Which of 11 point defects in crystals that contain aluminium has a substitution energy of 3.99 eV, within 0.20 eV? Calculations in VASP 6.6.1 with rev-vdW-DF2 answer this, one candidate after another. Earlier calculations give the distance to the site's neighbours of each candidate. The table lists them.

| candidate | crystal structure | defect | mean distance to neighbours (Å) |
|---|---|---|---|
| AlSe | P-6m2 | P-doped, cell of 32 atoms | 2.332 |
| ScAlSe3 | P3m1 | Pb-doped, cell of 35 atoms | 2.875 |
| AlB3N4 | Pm | Ge-doped, cell of 32 atoms | 2.011 |
| AlBN2 | Cm | C-doped, cell of 36 atoms | 1.482 |
| AlGe2SbTe5 | P3m1 | I-doped, cell of 36 atoms | 3.116 |
| Mg2Al2Se5 | P-3m1 | Zn-doped, cell of 36 atoms | 2.474 |
| Al8Se7S | Pm | Sb-doped, cell of 32 atoms | 2.647 |
| Al4TeSe2S | P3m1 | Bi-doped, cell of 32 atoms | 2.686 |
| AlAgSb2Te5 | P3m1 | Zn-doped, cell of 36 atoms | 2.919 |
| CrAlCl2O2 | Pmm2 | Co-doped, cell of 24 atoms | 2.067 |
| AlClO | Pmmn | N-doped, cell of 24 atoms | 1.963 |

Among point defects in crystals that contain aluminium, a larger distance to the site's neighbours mostly goes with a lower substitution energy. Earlier results show this. We use it to choose the next candidate.

The first crystal tried is I-doped AlGe2SbTe5. The result is -0.14 eV. The value lies below the target. So the next candidate should have a smaller distance to the site's neighbours. We take N-doped AlClO, whose distance to the site's neighbours is 1.963 Å. The result is 5.55 eV. The last two results define a straight line. That line reaches the target at a distance to the site's neighbours of about 2.279 Å. Of the candidates left, P-doped AlSe is nearest (2.332 Å). It yields 1.52 eV. A linear estimate from the last two results points to a distance to the site's neighbours of about 2.106 Å. The closest remaining candidate is Co-doped CrAlCl2O2, with 2.067 Å. Its result is 2.38 eV. This is below the target. A smaller distance to the site's neighbours should help. Ge-doped AlB3N4 has a distance to the site's neighbours of 2.011 Å, and its result is 4.09 eV. The search is complete. Ge-doped AlB3N4 reaches 4.09 eV, within the tolerance.